What share of Se replaced by S brings the transverse speed of sound of K2Se (antifluorite) to 1.753 km/s? We accept anything within 0.020 km/s and find it with PET-OMat-S+D3(BJ) calculations in UPET 0.3.1. Keep in mind that runs are possible only at 0, 25, 50, 75 and 100 %, and at no other setting.

At 75 %, our first calculation comes out at 2.077 km/s. That is too high, and from one run we can't tell which way to go. So we try 50 % as well, which gives 1.972 km/s. We keep going in the same direction, to 0 %, since the last step didn't reach the target. The result is 1.660 km/s. A straight line through the two most recent points crosses the target at about 15 %. Running at the nearest setting, 25 %, gives 1.759 km/s. This is close enough to 1.753 km/s, and we can stop after four runs.